The question is at which biaxial strain in the (100) plane the strain normal to the plane of RbN2 (I4/mmm) reaches −0.9 %, within 0.2 %. Calculations with PBEsol in VASP provide the answer. Only the settings -1.5, -0.75, +0.75 and +1.5 % can be examined, as the runs are restricted to these values.

At +1.5 %, the initial run yields −1.8 %.

It is known that a crystal that is stretched in a plane usually gets thinner across it. As the result so far was too low, the search continued with −0.75 %, yielding 0.9 %.

From the last two runs, a linear estimate puts the target at roughly +0.75 %. The closest setting that can be used is +0.75 %, where the value is −0.9 %.

This lies within the tolerance, and the search ended there.